There are 13 sheets that contain selenium to choose from. The aim is an electron affinity of 3.62 eV, within 0.08 eV. Candidates are calculated one after the other with HSE06+D3 in VASP 6.6.1. We begin with known results. Earlier calculations provide the band gap of each candidate, as listed below.

```
candidate           form  band gap (eV)
In2TeSe         2 layers          1.548
Hf2TiSe4S2      2 layers          0.904
AlIn2Se3        2 layers          2.363
HfSe2           4 layers          1.121
BiSe2       single layer          1.847
AsSe2       single layer          2.629
Sb2Te2Se        2 layers          0.746
Mg2Al2Se5   single layer          2.334
Ga2Se5          2 layers          2.205
ZrSn3Se8        2 layers          0.790
SbSe2           4 layers          1.321
MgPSe3          2 layers          3.080
Al2Se5      single layer          2.378
```

For sheets that contain selenium, earlier results indicate that the band gap and the electron affinity tend to move in opposite directions. This informs which candidate to try.

We begin with In2TeSe. The result is 4.40 eV. Too high. We move to a larger band gap and select Mg2Al2Se5, with 2.334 eV. There the value is 3.11 eV. A straight line through the last two results puts the target at a band gap of about 2.023 eV. Of the remaining candidates, BiSe2 comes nearest, at 1.847 eV. It gives 4.02 eV. A straight line through the two latest results suggests a band gap of about 2.061 eV. Since Ga2Se5 lies nearest, at 2.205 eV, it is calculated next. The value is 3.68 eV. The result matches the target of 3.62 eV. This crystal is the one sought.